For Ge2SiN4 (I-42d), we look for the biaxial strain in the (001) plane that brings the mean nearest-neighbour distance to 1.763 Å, within 0.001 Å. Each setting is calculated with PBEsol, using VASP 6.6.1. The available settings are -3.6, -2.4, -1.2 and 0 %. Runs at other values are not possible.

Run 1 is at -1.2 %. It gives 1.769 Å.

Current value: too high. Because stretching a crystal usually moves its atoms apart, the search moves toward -3.6 %. Result: 1.763 Å.

That is close enough to the target 1.763 Å, and the search ends after two runs.